Calculations with LDA in GPAW, done one candidate at a time, were used to find which of 10 crystals of three elements has a band gap of 1.0 eV, within 0.2 eV.

Each candidate already has a calculated formation energy from earlier work. These are the values:

| candidate | formation energy (eV/atom) |
|---|---|
| In3As2N (Imm2) | −0.0958 |
| TiCo2Sn (Heusler) | −0.4464 |
| InHO2 (Pnnm) | −1.7210 |
| VCu3S4 (P-43m) | −0.7025 |
| LiGaO2 (R-3m) | −2.2793 |
| MgZnO2 (Pmc2_1) | −2.3202 |
| Cd4TeSe3 (Cm) | −0.4842 |
| LaPd2Pb (P4/mmm) | −0.5454 |
| GaInSb2 (P-4m2) | −0.1055 |
| ZnAl2O4 (spinel) | −2.9826 |

For crystals of three elements, previous results show a trend: higher formation energy, mostly smaller band gap. The choice of candidates follows it.

MgZnO2 first: 2.2 eV. That is above target. Next is LiGaO2, with a higher formation energy of −2.2793 eV/atom. Result: 4.1 eV. For LiGaO2 the value moved away from the target. The tendency with formation energy does not hold here. Since the value is too high, a higher formation energy is needed. TiCo2Sn, with −0.4464 eV/atom, gives 0.0 eV. A straight line through the last two results puts the target at a formation energy of about −0.8934 eV/atom. The closest remaining candidate is VCu3S4 (−0.7025 eV/atom), which gives 1.0 eV. This crystal meets the target within the tolerance. Total: four runs.